### Finding the biaxial strain in the (0001) plane that gives Mg2AsCl (P3m1) the wanted in-plane stress

The goal is an in-plane stress of 2.399 GPa for Mg2AsCl (P3m1), within 0.300 GPa. We change the biaxial strain in the (0001) plane and calculate the in-plane stress with PBE+D3(BJ), using SIESTA. Pick the setting from this list: -2.4, -1.2, +1.2 and +2.4 %. Other values cannot be run.

We start at +1.2 %. The result is 1.283 GPa. With +2.4 % we get 2.501 GPa. We chose this setting because the last value was too low and more stretching needs more tensile stress.

We are close enough to 2.399 GPa now, so we stop. In total we made two runs. Between the runs, interpolation gives exactly 2.399 GPa at about +2.30 %.